To find which of 16 crystals that contain vanadium reaches a density of 6.1 g/cm³ (within 0.2 g/cm³), I ran PBEsol in VASP 6.6.1 on one candidate after another. I started from the mean atomic mass, which is known for all candidates:

| candidate | structure | mean atomic mass (u) |
|---|---|---|
| CaVPbO4 | I4mm | 51.7 |
| Hf3VN4 | Cmmm | 80.3 |
| V4CoRu | P4/mmm | 60.6 |
| VCoSi | P-62m | 46.0 |
| K3VBi2O9 | P4/mmm | 48.7 |
| HfNbV2O8 | C222 | 41.8 |
| Ti3V3Si2Ge | P-6 | 47.2 |
| Nb2V2CN3 | Imm2 | 42.7 |
| TiVO4 | P2_1 | 27.1 |
| Ta2NbV3C6 | P-6 | 56.6 |
| NbVIr2O8 | Pmmm | 54.7 |
| TiV2Si6 | C222 | 35.4 |
| VF3 | R-3c | 27.0 |
| MgV3Cu3Pd | P4mm | 59.3 |
| V4N | Pm-3m | 43.6 |
| V3Al3N8 | R3 | 24.7 |

In earlier results for crystals that contain vanadium, the ones with a higher mean atomic mass mostly had a higher density, which is what I used here.

1. First I calculated VCoSi and got 6.5 g/cm³.
2. With the value too high, the next candidate is V4N, with a lower mean atomic mass (43.6 u). It yields 6.2 g/cm³.

So this is the crystal I was looking for.